The aim here is to find, among 11 crystals that contain lead, one with a band gap of 3.58 eV to within 0.10 eV. Each candidate gets its own PBE calculation in Quantum ESPRESSO, one after the other.

We already have the formation energy for all candidates from earlier work, as follows.

| candidate | formation energy (eV/atom) |
|---|---|
| PbSb2P2I2 (R3m) | 0.0911 |
| La2Pd3IrPb4 (P4mm) | −0.4272 |
| K2PbP3 (R-3m) | 0.0283 |
| MgPbS2 (R3m) | −0.8739 |
| Pd4SiPb (Pmmn) | −0.3525 |
| HgPbBiAs (R3m) | 0.1840 |
| Pb4Te2SeS (Pmm2) | −0.4610 |
| MgPb2F6 (P-3m1) | −2.6856 |
| LaNbPb2O6 (C2/m) | −2.2407 |
| Ba2SnPbO6 (I4/m) | −1.8690 |
| CdPb5Te6 (C2/m) | −0.3849 |

For crystals that contain lead, past results suggest that a smaller band gap usually comes with a higher formation energy. We pick candidates with that in mind.

Starting with MgPbS2, we get a band gap of 1.10 eV. The value is too low, so we went for MgPb2F6, which has a lower formation energy of −2.6856 eV/atom. It gives 4.59 eV. Drawing a straight line through the two latest results, the target should sit at a formation energy of roughly −2.1613 eV/atom. Among those left, LaNbPb2O6 is nearest at −2.2407 eV/atom. Its result is 2.05 eV. We are stopping the search at this point. Based on what we have computed and on the rule we followed, the wanted formation energy lies somewhere between −2.6856 eV/atom and −2.2407 eV/atom. None of the candidates still untried sits in that interval. For the record, MgPb2F6's value of 4.59 eV was the closest we got.